It was to be found which of 9 crystals of space group R3m that contain selenium reaches a band gap of 3.086 eV, within 0.100 eV. For this, the candidates were calculated one at a time with GLLB-SC, using GPAW 26.7.0. All structures used here had first been relaxed with LDA. The candidates are listed below together with their mean atomic mass, known from before.

```
candidate     mean atomic mass (u)
MgZnSe2                         62
MgHgSe2                         96
Mg3CdSe3S                       57
TlBiTeSe                       155
Be3CdSe3S                       51
Cd6Hg2Te6SeS                   122
Zn3CdSe3S                       72
Sn4Se3S5                        73
Cd3HgTe3Se                     125
```

For crystals of space group R3m that contain selenium, a higher mean atomic mass has been found in earlier results to go mostly with a smaller band gap. The choice was guided by this.

The first calculation was done for Cd6Hg2Te6SeS and gave a band gap of 0.866 eV. Too low a result was obtained, and the next candidate, MgZnSe2, was picked for its lower mean atomic mass of 62 u. Its result is 3.097 eV. This agrees with the target of 3.086 eV within the tolerance, and the search was concluded with this crystal. In total, two runs were made.